**Biaxial strain in its plane needed for a chosen mean nearest-neighbour distance in HfS2 (single layer)**

Which biaxial strain in its plane brings the mean nearest-neighbour distance of HfS2 (single layer) to 2.5676 Å? We accept results within 0.0009 Å. Each run is done with CP2K at the PBE level. Runs can be done at 0, +0.75, +1.5 and +2.25 % and nowhere else. Any answer has to come from one of these settings.

The search begins at 0 %, with a result of 2.5485 Å. So far the result is too low. From physics, stretching a crystal usually moves its atoms apart. The next setting is chosen on the side this points to. +1.5 % gives 2.5609 Å. From a linear estimate, the target lies at about +2.31 %. We pick +2.25 %, the nearest available setting, and get 2.5672 Å. That is within the tolerance of the target. The search ends here.